# Choosing the biaxial strain in the (001) plane at which Ag2Te (P2_1/c) attains a required density

We want the biaxial strain in the (001) plane at which Ag2Te (P2_1/c) has a density of 8.128 g/cm³, within 0.007 g/cm³. To find it, runs are made with SevenNet-l3i5 in SevenNet 0.13.0. A run may be requested at -1.5, -0.75, 0, +0.75 and +1.5 %, but not at any other setting.

The search starts at 0 %. The result there is 8.092 g/cm³.

So far the result is too low. Given that stretching a crystal usually lowers its density, the setting on the side indicated is −1.5 %, and it yields 8.173 g/cm³.

Drawing a straight line through the last two results, we expect the target at about −0.67 %. The nearest setting we can use is −0.75 %. It gives 8.132 g/cm³.

This is within the tolerance of the target, and the search is complete.